**Longitudinal speed of sound of crystals that contain bismuth: screening for a target value**

One candidate at a time, PET-OMat-S calculations in UPET 0.3.1 are used to find which of 12 crystals that contain bismuth reaches a longitudinal speed of sound of 3.04 km/s, to within 0.10 km/s. Earlier calculations give the mean nearest-neighbour distance of all candidates. They are collected in the following table.

| candidate | structure | mean nearest-neighbour distance (Å) |
|---|---|---|
| K3VBi2O9 | P4/mmm | 2.196 |
| LaFe2BiO6 | R-3 | 2.067 |
| NbBiSe4 | Cm | 2.642 |
| HfPdBi | I4mm | 2.911 |
| LaGdPt2Bi2 | P-4m2 | 2.965 |
| NbInBi | Cc | 2.916 |
| Al2In2BiP3 | Amm2 | 2.499 |
| GaInBiAs | R3m | 2.614 |
| Mg3Cu3Bi4 | P-43m | 2.791 |
| Li4MgBi3 | I4/mmm | 3.159 |
| Cd2Ge2BiAs2P | C2 | 2.508 |
| BaCaLi2Bi2 | P-3m1 | 3.091 |

In earlier results for crystals that contain bismuth, the longitudinal speed of sound is mostly lower where the mean nearest-neighbour distance is larger. This was taken as a guide for the search among crystals that contain bismuth.

Starting with Al2In2BiP3, a longitudinal speed of sound of 4.54 km/s is obtained. The value exceeds the target. A larger mean nearest-neighbour distance is chosen, that of NbInBi (2.916 Å), giving 3.64 km/s. This is too high, so a crystal with a larger mean nearest-neighbour distance is taken next: BaCaLi2Bi2, with 3.091 Å. It gives 3.25 km/s. Too high. Next is Li4MgBi3, whose mean nearest-neighbour distance is larger (3.159 Å). Result: 3.01 km/s. The crystal sought is therefore this one. No further candidates were examined.